The effective hole mass of crystals of three elements: a search for a given value

Among 14 crystals of three elements, a crystal with an effective hole mass of 1.00 mₑ, within 0.08 mₑ, was sought. Candidates were calculated one after another with PBEsol in VASP 6.6.1.

Values of the band gap for all candidates came from earlier calculations and are shown below.

\begin{tabular}{lr}
\hline
candidate & band gap (eV) \\
\hline
Li4BrCl3 (P4/mmm) & 3.265 \\
Ti3Si3N8 (R3) & 1.629 \\
Y4N3F3 (C2) & 1.623 \\
CdSn2Cl6 (P-31m) & 1.467 \\
ScGaAs2 (P3m1) & 0.755 \\
LaNbS4 (I4\_1/a) & 1.211 \\
ScAlO3 (R-3c) & 3.957 \\
Ag3SbS3 (R3c) & 0.415 \\
SiSn2C3 (Cmc2\_1) & 2.238 \\
Li2SeO4 (Cmcm) & 3.477 \\
ZnCd6S7 (Cm) & 1.086 \\
Mg4Ta2S9 (P-3c1) & 0.992 \\
MgSiSb2 (Pna2\_1) & 0.695 \\
CaPbF4 (P2\_1/m) & 4.787 \\
\hline
\end{tabular}

The choice was guided by earlier results for crystals of three elements, in which a larger band gap mostly went with a larger effective hole mass.

The calculation for Ti3Si3N8, the first candidate, gave 1.60 mₑ. As the result lay above the target, MgSiSb2 was taken next for its smaller band gap of 0.695 eV, and it gave 0.20 mₑ. Based on a linear estimate from the last two results, the target corresponded to a band gap of about 1.229 eV. Next came LaNbS4, the nearest remaining candidate (1.211 eV), which gave 1.00 mₑ. This crystal met the target within the tolerance, which concluded the search after three runs.